# Adjustment of pressure to reach a chosen mean nearest-neighbour distance for Ba2NbSnO6 (P4/mmm)

Calculations with PBE in VASP serve to establish the pressure at which Ba2NbSnO6 (P4/mmm) attains a mean nearest-neighbour distance of 2.2026 Å, within 0.0030 Å. The available runs are restricted to the settings 0, 5, 10 and 15 GPa.

At 0 GPa, the first run yields 2.2313 Å. It is known that pressure usually brings the atoms closer together. With the present value too high, the appropriate next setting is 5 GPa, and it gives 2.2108 Å.

The last step brought the result closer without reaching the target. A further step to 10 GPa gives 2.1968 Å. No setting meets the tolerance. The target of 2.2026 Å lies between the results for the neighbouring settings 5 GPa and 10 GPa, but neither is close enough. The nearer of the two is 10 GPa, with 2.1968 Å. Linear interpolation between the two results reaches the target at about 7.9 GPa.

The runs described above are listed below in the order in which they were performed.

```
pressure (GPa)  mean nearest-neighbour distance (Å)
0                                            2.2313
5                                            2.2108
10                                           2.1968
```